Here we search for the pressure at which the lattice parameter c of Ta2C (CdI2 type) equals 4.9100 Å to within 0.0020 Å, using PBEsol in VASP. Calculations are only available at the following settings: 0, 2.5, 5 and 7.5 GPa.

Our first run is at 0 GPa and gives 4.9233 Å. With the value too high at this point, the physics helps: pressure usually shortens the lattice parameters. Following that, the next setting is 5 GPa, which gave 4.8953 Å. A straight line through the last two runs reaches the target at about 2.4 GPa. The nearest available setting is 2.5 GPa, which gives 4.9089 Å. This meets the target of 4.9100 Å within the tolerance, so no further runs are needed.